The question is which biaxial strain in the (001) plane brings the volume per atom of Ga2CdSe4 (I-4) to 25.375 Å³, within 0.040 Å³. Calculations with r2SCAN in VASP answer it. The set of possible settings is limited to -3, -2, -1 and 0 %.

First setting: 0 %. Result: 26.101 Å³. So far the result is too high. Since stretching a crystal usually gives it more volume, the next setting is −1 %. It gave 25.873 Å³. A straight line through the last two results points to roughly −3.2 %. The next run uses −3 %, the nearest setting. It yields 25.382 Å³. The result lies within the tolerance. No further runs are needed.